**Target minimum direct gap of WMoS4 (Pmma): determination of the number of layers**

Calculations with PBE+D3(BJ) in VASP determine the number of layers at which the minimum direct gap of WMoS4 (Pmma) comes to 1.65 eV, within 0.01 eV. Settings other than 1, 2, 3 and 4 layers are not available.

At 3 layers, the first result is 1.57 eV. Too low, with no direction known from one run. A second run at 2 layers gives 1.65 eV. The result is within the tolerance, so the search stops here, after two runs.